The question here is at which pressure the volume per atom of WMoO6 (Amm2) comes to 14.580 Å³, to within 0.040 Å³. Calculations with MACE-MPA-0 in MACE 0.3.16 are used to find it. Keep in mind that runs are possible at 0, 1.5, 3, 4.5 and 6 GPa and at no other settings.

A first run at 0 GPa gives a value of 14.652 Å³. We know that pressure lowers the volume per atom. With the current value too high, this points to 3 GPa as the next setting, and the run there gives 14.306 Å³.

The results at 0 GPa and 3 GPa bracket the target. A run at 1.5 GPa, in between, gives 14.468 Å³. Since the neighbouring settings 0 GPa and 1.5 GPa give results on either side of the target of 14.580 Å³, and both fall outside the tolerance, the search cannot succeed with the settings available. The nearer result belongs to 0 GPa, at 14.652 Å³. Linear interpolation between the two suggests a setting of about 0.6 GPa.